The question is which of 10 crystals that contain beryllium comes within 0.1 eV of a minimum direct gap of 2.7 eV. Calculations with HSE06 in VASP 6.6.1 check one candidate at a time. Earlier calculations give the formation energy of each candidate:

| candidate | structure | formation energy (eV/atom) |
|---|---|---|
| BeHg2PbTe4 | R3m | -0.229 |
| ZnBeTe2 | I-42d | -0.542 |
| MgBeCd2Te4 | P3m1 | -0.597 |
| ZnBeS2 | Pmc2_1 | -1.030 |
| ZnBeSe2 | Pmc2_1 | -0.879 |
| ZnBePbSe3 | P3m1 | -0.614 |
| BeS | P4_2/mnm | -1.121 |
| BeGeN2 | I-42d | -0.734 |
| ZnBeTe2 | Pmc2_1 | -0.530 |
| ZnBeSe2 | I-42d | -0.893 |

Earlier results for crystals that contain beryllium show a trend: as the formation energy grows, the minimum direct gap mostly falls. This trend steers the choice of the next candidate. The search begins with ZnBeSe2 (Pmc2_1), whose minimum direct gap is 3.4 eV. The result exceeds the target. We move to a higher formation energy and pick BeGeN2 (-0.734 eV/atom), which gives 4.5 eV. For BeGeN2, the value moves the wrong way. The formation energy alone does not settle the outcome. Since the value is too high, we choose ZnBeTe2 (Pmc2_1), whose formation energy is higher at -0.530 eV/atom. Its result is 2.7 eV. This crystal meets the target of 2.7 eV. The search ends after three runs.